Searching crystals of two elements for a given volume per atom

Calculations with MS-PBEl, run in VASP 6.6.1, are made one candidate at a time to find which of 12 crystals of two elements reaches a volume per atom of 14.9 Å³, within 0.2 Å³.

Each candidate is listed here with its mean atomic mass, which needs no new calculation.

| candidate | mean atomic mass (u) |
|---|---|
| NbAl3 (I4/mmm) | 43.46 |
| HgS (zinc blende) | 116.33 |
| Ti3N2 (R-3m) | 34.32 |
| NbAu2 (P6/mmm) | 162.28 |
| TaB2 (P6/mmm) | 67.52 |
| AgAu3 (Pmm2) | 174.69 |
| NbMo5 (P4/mmm) | 95.44 |
| VMo3 (Fm-3m) | 84.70 |
| NbS (NiAs type) | 62.48 |
| In2O3 (R-3c) | 55.53 |
| TaAl3 (I4/mmm) | 65.47 |
| AlCu4 (I4/m) | 56.23 |

Within crystals of two elements, those with a higher mean atomic mass have mostly shown a larger volume per atom in earlier results, and this guides the search. The search begins with TaB2. Its volume per atom is 9.1 Å³. The value falls short of the target, so the next choice is HgS, whose mean atomic mass is higher at 116.33 u. Its result is 26.5 Å³. A linear estimate from the last two results places the target near a mean atomic mass of 83.79 u. The closest remaining candidate is VMo3 (84.70 u), which yields 15.0 Å³. This crystal is the one that was looked for, and the search ends here.